This problem asks for the pressure that brings the lattice parameter a of Ta (bcc) to 3.2604 Å, within 0.0010 Å. Each run is a PBEsol calculation in VASP 6.6.1. Runs are possible at 0, 1.5, 3 and 4.5 GPa, and at no intermediate or other setting.

At 0 GPa, the first calculation yields 3.2823 Å. The result so far is too high, and since pressure usually shortens the lattice parameters, the setting 1.5 GPa is the appropriate next step. It gives 3.2747 Å. The straight line through the two most recent results meets the target at roughly 4.3 GPa. At 4.5 GPa, the nearest setting available, the result is 3.2601 Å. The target is thus met within the tolerance, and the search concludes after three runs.